The question was which of these 14 crystals that contain scandium reaches a maximum zone-centre phonon frequency without LO shift of 164 cm⁻¹, give or take 20 cm⁻¹. I worked through them one by one with PET-MAD-S 1.6 in UPET 0.3.1. I already had the bulk modulus of every candidate from previous calculations, listed below.

```
candidate  structure  bulk modulus (GPa)
Sc4N3F3           C2               131.3
Y2ScInN4       I-4m2               174.5
ScGaN2          P3m1               154.2
ScInN2           R3m               135.2
ScIn5N6         P3m1               138.0
Lu2ScAl9       P-3m1                76.2
ScAuHg2      Heusler                86.6
Sc2CN         P4/mmm               169.3
Sc2Nb2Al3     P6/mmm               104.0
YSc4InN6        C2/m               181.7
Sc4C3           R-3m               114.2
Sc3In5N8        Cmm2               136.0
ScAlGaN3        Imm2               230.9
Sc4AlN5         R-3m               210.2
```

The choice was guided by earlier results on crystals that contain scandium: those with a higher bulk modulus mostly also have a higher maximum zone-centre phonon frequency without LO shift.

The first crystal I calculated was ScAlGaN3, which gave 668 cm⁻¹. Too high. Next I took ScAuHg2, whose bulk modulus is lower (86.6 GPa), and got 160 cm⁻¹. That makes this the crystal I was after, matching 164 cm⁻¹ closely enough.